Searching crystals of three elements for a chosen band gap

Which of these 10 crystals of three elements reaches a band gap of 3.379 eV? A miss of up to 0.100 eV is allowed. We compute the band gap of one candidate after another, using PBEsol+U in SIESTA. The structures were relaxed beforehand with r2SCAN. The known values of mean atomic mass for the candidates are as follows.

```
candidate,structure,mean atomic mass (u)
MgTiO3,R3c,24.0
TiSiO4,P2,23.3
CaTiO3,R3c,27.2
Ca3Mn2O8,R-3m,27.5
MnSnO3,R-3,44.3
La4PdO8,Cmmm,60.8
GeCO4,F-43m,24.8
HfTiS4,P2_1/m,59.1
SnSiO4,P-3m1,35.1
Ba3Mn2O8,R-3m,50.0
```

For crystals of three elements, earlier results link mean atomic mass and band gap. Where the mean atomic mass is higher, the band gap is mostly smaller. That steers the search.

The first candidate is MgTiO3. Its band gap comes out at 3.836 eV. That is too high. So we pick a crystal with a higher mean atomic mass: Ca3Mn2O8, whose mean atomic mass is 27.5 u. It gives 1.431 eV. A straight line through the last two results puts the target at a mean atomic mass of about 24.7 u. Of the candidates left, GeCO4 comes nearest, at 24.8 u, and it gave 3.349 eV. That matches 3.379 eV. The search ends after three runs.